## Finding the shear strain between [100] and [001] at which BaSrZr2O6 (P4/mmm) reaches a given band gap

We wish to determine the shear strain between [100] and [001] for which BaSrZr2O6 (P4/mmm) has a band gap of 3.115 eV, allowing a tolerance of 0.010 eV. Each trial is a calculation with PBEsol, carried out in VASP 6.6.1. Only the settings 0, +2.25, +4.5 and +6.75 % may be used for runs. Intermediate values are not accessible.

Starting at 0 %, we obtain 3.194 eV. The first run was made at the extreme setting, and the value obtained is too high. Only settings on one side remain, so +4.5 % is taken next. It gives 3.017 eV. Drawing a straight line through the two most recent points, we expect the target at roughly +2.0 %. The closest setting we can use is +2.25 %. It gives 3.109 eV. This lies within the tolerance of the target, and the search ends here after three runs.